The task is to find the biaxial strain in the (0001) plane that brings the volume per atom of AlBPN (P3m1) to 11.06 Å³, within 0.03 Å³, using PET-OMat-S in UPET. Here the choice is fixed in advance: a run is possible at -3, -2, -1 and 0 % and at no other setting.

The first run, at 0 %, gives 11.64 Å³. With the value too high, and given that stretching a crystal usually gives it more volume, the next setting to try is -2 %. It gives 11.25 Å³. Drawing a straight line through these two points, the target falls at roughly -3.0 %. We go to -3 %, the closest setting we can use, and get 11.06 Å³. Here the result is inside the tolerance, and the search is done after three runs.